Goal: find the strain along [110] under uniaxial stress at which the transverse strain of Fe4Co2NiPd (P4mm) equals 0.7 % to within 0.1 %. Method: PBEsol calculations in VASP 6.6.1. Only the following settings can be used in a run: -2, -1, +1 and +2 %.

We start at +1 %. The result is −0.4 %.

At this point the result is too low. It is known that a crystal that is stretched in one direction usually shrinks across it. Applying this, the next setting is −1 %, and the run gives 0.3 %.

The linear estimate from the last two runs is about −2.1 %. At −2 %, the nearest available setting, the result is 0.7 %.

This result is within the tolerance, and the search ends after three runs.

The following table summarizes every run above, listed in the sequence in which it was done.

```
strain (%),transverse strain (%)
1,-0.4
-1,0.3
-2,0.7
```